Sought here is the share of S replaced by Te at which TaWS4 (single layer) attains a density of states near the Fermi level of 0.523 states/eV per atom, within 0.001 states/eV per atom, as calculated with PBEsol in VASP 6.6.1. For this search, the permitted settings are 0, 25, 50, 75 and 100 % and no others.

A first run at 50 % results in 0.526 states/eV per atom. The result exceeds the target. To find which way to move, a second run is made at 75 %, with 0.568 states/eV per atom. At 25 %, on the opposite side, the result is 0.523 states/eV per atom. With this, the search is complete after three runs.